Using CHGNet 0.3.0 in the chgnet package, we calculate the change in volume per atom of 14 point defects in crystals that contain copper one by one until a value of 1.4 %, within 0.2 %, is found. The following table gives the distance to the site's neighbours for each candidate. All values come from earlier calculations.

```
candidate,crystal structure,defect,mean distance to neighbours (Å)
Cu2ZnSnS4,I-4,"Ni-doped, cell of 40 atoms",2.220
SrCuP,P6_3/mmc,"Mn-doped, cell of 24 atoms",2.286
AlGaCu2S4,I-42m,"Cl-doped, cell of 32 atoms",2.814
Cr4AlCuSe8,F-43m,12.5% I,2.779
Fe2Co3Cu3,P-4m2,8.33% Ni,2.528
MgCuSb,half-Heusler,"Cd-doped, cell of 24 atoms",2.932
CuBiSeO,P4/nmm,"Br-doped, cell of 32 atoms",3.227
LiCu2P2,I4/mmm,10% S,2.404
BaCuO2,Cmcm,6.25% N,1.877
CuBC4N4,P-43m,"Pb-doped, cell of 40 atoms",2.538
Cu3Ag,P4/mmm,"4.17% Au, −2% biaxial strain in the (001) plane",2.726
SrCuO2,P4/mmm,"Cr-doped, cell of 32 atoms",2.024
SrCu4As2,R-3m,25% Si,2.717
Cu2SnS3,Cc,25% Hg,2.601
```

For point defects in crystals that contain copper, earlier results indicate that the change in volume per atom is mostly larger where the distance to the site's neighbours is larger. The choice of candidates follows this trend.

Starting with Cr-doped SrCuO2, we obtain a change in volume per atom of 0.7 %. We are below the target, so a crystal with a larger distance to the site's neighbours comes next. For Ni-doped Cu2ZnSnS4, with 2.220 Å, the value is -2.4 %. For Ni-doped Cu2ZnSnS4 the value has moved the wrong way, although the distance to the site's neighbours suggested otherwise. This is a reminder that the distance to the site's neighbours is only a rough guide, and the search continues. We are below the target, so a crystal with a larger distance to the site's neighbours comes next. For Cu3Ag with 4.17% Au, with 2.726 Å, the value is 1.5 %. This is close enough to the target of 1.4 %, so this is the crystal we set out to find.